Determination of the biaxial strain in the (001) plane at which Ta4NbN5 (Amm2) attains a target density

We searched for the biaxial strain in the (001) plane that brought the density of Ta4NbN5 (Amm2) to 13.640 g/cm³, within 0.009 g/cm³, using CHGNet 0.3.0 calculations performed with the chgnet package. The grid of settings comprised -3, -2, -1 and 0 % only.

The initial setting was 0 %, giving 13.450 g/cm³.

Because stretching a crystal usually lowers its density, and the result up to that point was too low, -2 % was chosen next. It gave 13.567 g/cm³.

According to a linear estimate based on the last two runs, the target lay at about -3.2 %. The next run was therefore made at -3 %, giving 13.639 g/cm³.

The result met the target of 13.640 g/cm³ within the tolerance, so no further runs were made.